This search determines the biaxial strain in the (0001) plane that brings the density of PbSb2O6 (P-31m) to 6.933 g/cm³, within 0.020 g/cm³. Calculations use MACE-MPA-0 and are performed in MACE. Runs are available only at the following settings: -4.5, -3, -1.5 and 0 %.

Run 1, at 0 %: 6.598 g/cm³.

Because stretching a crystal usually lowers its density, and the value obtained so far is too low, the search moves to −3 %. This run gives 6.821 g/cm³.

A straight line through the last two runs reaches the target at about −4.5 %. The nearest available setting is −4.5 %, which gives 6.944 g/cm³.

The result agrees with the target of 6.933 g/cm³ within the tolerance. The search is complete after three runs.